Finding the pressure that gives HgO (rock salt) a chosen volume per atom

This section describes a search: at which pressure does the volume per atom of HgO (rock salt) come to 14.1 Å³, within 0.1 Å³? The calculations were done with r2SCAN, using GPAW. We can run the calculation at 0, 4, 8, 12 and 16 GPa, and at no other setting.

A first run at 12 GPa yields 13.4 Å³.

The result so far is too low, and pressure lowers the volume per atom. On that basis the search continues with 4 GPa, which returns 14.1 Å³. This meets the target of 14.1 Å³ within the tolerance, so no further runs are needed.